Target: a mean nearest-neighbour distance of 2.5138 Å for ScVGaAs (Pmn2_1), with a tolerance of 0.0040 Å. We vary the pressure and calculate each case with PBEsol in VASP 6.6.1. The settings we can actually compute are 0, 4, 8, 12 and 16 GPa, and no others.

The first calculation is at 0 GPa, and it gives 2.5563 Å. The current value is too high, and pressure usually brings the atoms closer together. So the next run uses 4 GPa. The result is 2.5322 Å. From the last two runs, a straight line gives about 7.1 GPa. Closest available is 8 GPa, which gives 2.5111 Å. That lands within the tolerance around the target 2.5138 Å, and we stop.

The table below lists every run described above, in the order they were made.

```
pressure (GPa)  mean nearest-neighbour distance (Å)
0                                            2.5563
4                                            2.5322
8                                            2.5111
```